**Searching among crystals of space group Pm that contain antimony for a wanted Young's modulus**

Using PET-MAD-S 1.6 in UPET, we calculate the Young's modulus of one candidate at a time, looking among 9 crystals of space group Pm that contain antimony for one that gives 32.41 GPa within 2.00 GPa.

From earlier calculations, we already know the formation energy of each candidate. They are listed here.

```
candidate	formation energy (eV/atom)
B5Sb3As8	0.2218
In3Ag3BiSb	0.0356
Al2GaInSbAsP2	-0.3966
In8Sb3As5	-0.3047
AlGa7Sb3As5	-0.3620
Zr4Al2SbP	-0.8102
Al12Sb2As9P	-0.5429
AlGa7Sb2As5P	-0.3907
Ga3InSb4	-0.2120
```

Earlier results for crystals of space group Pm that contain antimony show that those with a higher formation energy mostly have a lower Young's modulus. We can use this to guide our choice.

First up is AlGa7Sb3As5, for which we obtain 90.99 GPa.

The result is above the target. Following the rule of thumb, we move to a higher formation energy and choose In3Ag3BiSb (0.0356 eV/atom), which gives 31.67 GPa.

This is within the tolerance of the target, so this crystal is the one we were looking for.